The aim is the biaxial strain in the (0001) plane at which the in-plane stress of ZnGeN2 (R-3m) comes to 9.7 GPa, within 1.0 GPa. The runs use PBE in CP2K. Calculations are available only at -2.4, -1.2, +1.2 and +2.4 %.

At +1.2 %, the first run yields 5.3 GPa. So far the result is too low. Because more stretching needs more tensile stress, the search moves to +2.4 %. The result there is 9.9 GPa. The value falls within the tolerance, and no further runs are needed.